Tuning the mean nearest-neighbour distance of IrSn2 (fluorite) by pressure

For IrSn2 (fluorite), we look for the pressure that brings the mean nearest-neighbour distance to 2.780 Å, allowing a tolerance of 0.002 Å. Each run is a calculation with SevenNet-l3i5 in SevenNet 0.13.0. The calculations are limited to a fixed set of settings, namely 0, 1, 2 and 4 GPa, and no values in between are available.

The first calculation is done at 2 GPa. It gives 2.771 Å. The value so far is too low. Since pressure usually brings the atoms closer together, the next setting should lie on the side this indicates, and so we take 0 GPa, which gives 2.788 Å.

The straight line through the two most recent results crosses the target close to 0.9 GPa. So we run at 1 GPa, the nearest setting, and get 2.779 Å. With 2.779 Å at 1 GPa, the target is met. In total we needed three runs.